## A chosen elastic constant C13 sought among crystals of space group R-3m

It was to be found which of 11 crystals of space group R-3m reaches an elastic constant C13 of 20 GPa, within 3 GPa. For this, the candidates were calculated one at a time with SevenNet-l3i5, using SevenNet 0.13.0.

From earlier calculations, the following values of volume per atom are available for the candidates:

```
candidate   volume per atom (Å³)
KN3                       21.445
InP                       27.053
CuScO2                    13.041
LiEuO2                    16.581
AlCuSe2                   22.514
Hf2Ti6C5                  13.141
AuHg2PtGe2                22.824
Hf8C5                     15.522
Sn2SeS3                   25.434
Hf3TiC4                   11.977
MnCdO2                    12.510
```

Earlier results for crystals of space group R-3m show that those with a larger volume per atom mostly have a lower elastic constant C13, and this was used to guide the choice of candidates.

The search was started with Hf2Ti6C5, which gave 101 GPa.

The result exceeded the target, and AuHg2PtGe2, whose volume per atom was 22.824 Å³, was chosen for its larger volume per atom. It gave 37 GPa.

A linear estimate from the last two results places the target at a volume per atom of about 25.396 Å³. The nearest remaining candidate is Sn2SeS3, at 25.434 Å³, which gave 19 GPa.

The tolerance is met, so this is the crystal that was being looked for.